# Finding the biaxial strain in the (0001) plane that gives SrAlGeH (P3m1) a target Poisson's ratio

We want the biaxial strain in the (0001) plane at which SrAlGeH (P3m1) has a Poisson's ratio of 0.170, give or take 0.002. The runs below use PBEsol in Quantum ESPRESSO 7.5. The choice is limited to -1, 0, +1 and +2 %, so any answer has to be one of those.

The first run, at 0 %, gives 0.184. Too high, but a single run doesn't show the trend. A second run at +1 % gives 0.170. That meets the target within the tolerance, and the search ends here.